For Pb2TeSe (P4/mmm), we look for the share of Pb replaced by Sn at which the volume per atom equals 29.41 Å³ to within 0.10 Å³. Each run uses LDA in GPAW. Calculations can be done at 0, 25, 50, 75 and 100 % only, which sets the resolution of the answer.

Starting from 50 %, the calculation returns 28.90 Å³. The first value is too low, and one point gives no direction. The run at 100 % returns 27.79 Å³.

A straight line through the last two runs reaches the target at about 27 %. The nearest available setting is 25 %, which gives 29.36 Å³. With this, the target is met and the search is complete.